Among 11 crystals of space group P312 that contain oxygen, one with a formation energy of -0.927 eV/atom, within 0.060 eV/atom, is sought. Calculations use MACE-MPA-0 in MACE, for one candidate at a time. For each candidate, the mean nearest-neighbour distance is known from earlier work. The table collects these results.

| candidate | mean nearest-neighbour distance (Å) |
|---|---|
| CdCu2SnO4 | 1.941 |
| Zr6CO | 2.288 |
| SrBiAsO6 | 1.985 |
| NbPbAsO6 | 1.972 |
| AlGaIn2O4 | 2.062 |
| CaNbAsO6 | 1.946 |
| InAg5SbO6 | 2.154 |
| ScTiSO6 | 1.806 |
| Zr4Al2CO | 2.453 |
| Hf3O | 2.282 |
| BaNbSbO6 | 2.101 |

The choice follows a trend seen in earlier results for crystals of space group P312 that contain oxygen. Those with a larger mean nearest-neighbour distance mostly have a higher formation energy.

The first candidate is NbPbAsO6. Its formation energy comes out at -1.916 eV/atom.

The result is too low. We turn to a larger mean nearest-neighbour distance and choose Zr6CO (2.288 Å). It yields -0.925 eV/atom.

This is the answer. Zr6CO reaches -0.925 eV/atom and meets the target after two runs.